Among 16 crystals that contain titanium, I looked for one with a formation energy of 0.371 eV/atom, within 0.080 eV/atom, calculating the formation energy with PBEsol in SIESTA for one candidate at a time.

The following table gives the volume per atom of the candidates, taken from earlier calculations.

```
candidate	volume per atom (Å³)
TiTaC (P-3m1)	13.229
TiNbN2 (P3m1)	12.414
Ti3Si3N8 (Pm)	11.992
TiAl4W (Fdd2)	18.384
HfTiVN3 (P-3m1)	9.812
Ti2AlN (P6_3/mmc)	12.949
TiNb2Si2 (P4/mbm)	15.353
Ti2SO3 (Amm2)	12.121
CsTi2P2 (I4/mmm)	25.406
TiPd3Si3Ge (Pm)	15.012
TiNb4N5 (C2/m)	10.351
ZrTiTa2Si4 (Pmmm)	15.676
HfTiGe2 (Pmmn)	17.138
Ti3CoPd2Ge3 (Amm2)	14.739
TiCdP2 (R3m)	22.816
La2ScTi (Pmm2)	26.355
```

The search was guided by a trend seen in earlier results for crystals that contain titanium, namely that a larger volume per atom mostly comes with a higher formation energy.

Starting with TiPd3Si3Ge, I obtained a formation energy of -0.516 eV/atom.

To bring the value up, the next crystal needed a larger volume per atom. I took TiCdP2, with 22.816 Å³, and the result was -0.191 eV/atom.

The result being too low, the next candidate was La2ScTi, which has a larger volume per atom (26.355 Å³). It gave 0.320 eV/atom.

This is the crystal I was looking for, so the search ends here.